The volume per atom of Zn3CdSe2S2 (P3m1) depends on the strain along [1-100] under uniaxial stress. Target: 23.31 Å³, tolerance 0.02 Å³. Each run is a PBE calculation in GPAW. Runs are possible at -2.4, -1.2, 0, +1.2 and +2.4 % only.

We begin at 0 % and get 23.19 Å³. The last result was too low. The next step follows because stretching a crystal usually gives it more volume. It is +2.4 %, which gives 23.42 Å³. By a straight line through the last two results, the target lies at about +1.3 %. Closest setting: +1.2 %. It gives 23.30 Å³. This is within the tolerance. The search ends after three runs.

Run log, in chronological order:

| strain (%) | volume per atom (Å³) |
|---|---|
| 0 | 23.19 |
| 2.4 | 23.42 |
| 1.2 | 23.30 |